# Finding a crystal with a target electron affinity among films that contain fluorine

The task is to find an electron affinity of 2.53 eV, within 0.10 eV, among 11 films that contain fluorine. Candidates are calculated one at a time using PBEsol in VASP. All crystals entered the calculations in structures previously relaxed with PBE. The table lists the band gap for each candidate, taken from earlier calculations.

| candidate | crystal structure | film | band gap (eV) |
|---|---|---|---|
| CaMgF4(010) | Cmmm | 14.3 Å | 5.69 |
| MgF2(001) | Pa-3 | 5.0 Å | 5.64 |
| CaHF(110) | half-Heusler | 7.7 Å | 4.02 |
| Cd3Br2F4(111) | – | 10 Å, Br at the surface | 1.95 |
| Na3HF2(100) | C2/m | 5.0 Å | 3.22 |
| CdF2(110) | fluorite | 5.8 Å | 2.56 |
| RbNaTiF6(110) | F-43m | 9.0 Å | 4.15 |
| Al4N3F3(100) | C2 | 16.4 Å | 1.57 |
| Li2HfF6(11-20) | P-31m | 10.1 Å | 4.72 |
| LuYSe2F2(11-20) | R-3m | 8.1 Å | 2.21 |
| Rb2SnF6(10-10) | P-3m1 | 21.4 Å | 5.14 |

Candidates are chosen using a trend seen in earlier results for films that contain fluorine. Those with a larger band gap mostly show a smaller electron affinity.

The first result, for MgF2(001), is 2.68 eV.

This is too high, so the next candidate has a larger band gap: CaMgF4(010), with 5.69 eV. It gives 2.60 eV.

This crystal falls within the tolerance and is therefore the match. The search took two runs.